# Search for a target elastic constant C11 among crystals of space group P-43m that contain phosphorus

Among 12 crystals of space group P-43m that contain phosphorus, a crystal with an elastic constant C11 of 257.30 GPa, within 5.00 GPa, was sought by calculating the elastic constant C11 of one candidate after another with PET-MAD-S 1.6 in UPET 0.3.1.

Values of the mean nearest-neighbour distance from earlier calculations are available for all candidates and are given in the table.

| candidate | mean nearest-neighbour distance (Å) |
|---|---|
| Al4P3N | 2.1290 |
| Y4P2Se3 | 2.7474 |
| Cu4SnP4 | 2.3077 |
| Y4P2S3 | 2.6744 |
| In4As3P | 2.5994 |
| GaB3P4 | 2.0463 |
| Zn3As2P4 | 2.4304 |
| BaNaGa3P4 | 2.5558 |
| InB3P4 | 2.1026 |
| Al4AsP3 | 2.3872 |
| In4SbP3 | 2.6059 |
| In4AsP3 | 2.5715 |

In earlier results for crystals of space group P-43m that contain phosphorus, the elastic constant C11 mostly falls as the mean nearest-neighbour distance rises, and this relation guided which candidate came next.

1. For Y4P2Se3, the first crystal calculated, the elastic constant C11 is 78.09 GPa.
2. As the value is below the target, GaB3P4 is chosen next for its smaller mean nearest-neighbour distance of 2.0463 Å, and it gives 255.78 GPa.

This crystal is therefore the one that was sought, and the search ended there.